Target: an electron affinity of 2.70 eV for AlN (zinc blende), within 0.03 eV. Calculations with r2SCAN in VASP search over thickness of a film with (110) faces. Available settings for runs: 4.6, 6.2, 7.7 and 9.3 Å, and none in between.

The search starts at 7.7 Å and gets 2.79 eV. This is above the target. To find the direction, a second run follows at 6.2 Å, giving 2.90 eV. The last step went the wrong way, so 9.3 Å, on the other side, is next. It gives 2.69 eV. This is within tolerance of the target, 2.70 eV, and the search ends after three runs.